The strain along [001] under uniaxial stress is adjusted until the density of YZrHf2 (Pmm2) lies within 0.010 g/cm³ of 8.746 g/cm³. Each run uses revPBE as implemented in VASP. Only the settings 0, +1.2, +2.4 and +3.6 % are accessible in the calculations.

The search begins at 0 %, which gives 8.891 g/cm³. The value obtained so far was too high. It is known that stretching a crystal usually lowers its density. The next run therefore used +1.2 %, on the side this points to. It gave 8.834 g/cm³. Following a straight line through the two latest results, the target should lie near +3.1 %. The run is made at +3.6 % and yields 8.722 g/cm³. Since the results at +1.2 % and +3.6 % bracket the target, +2.4 % is chosen next. It yields 8.778 g/cm³. The search ends without a setting that meets the target. The results for the neighbouring settings +2.4 % and +3.6 % enclose the target of 8.746 g/cm³. Both lie outside the tolerance. The better of the two is +3.6 %, which gives 8.722 g/cm³. Interpolating linearly between them gives about +3.1 % for the target.

The table that follows records each run in the sequence in which it was performed.

| strain (%) | density (g/cm³) |
|---|---|
| 0 | 8.891 |
| 1.2 | 8.834 |
| 3.6 | 8.722 |
| 2.4 | 8.778 |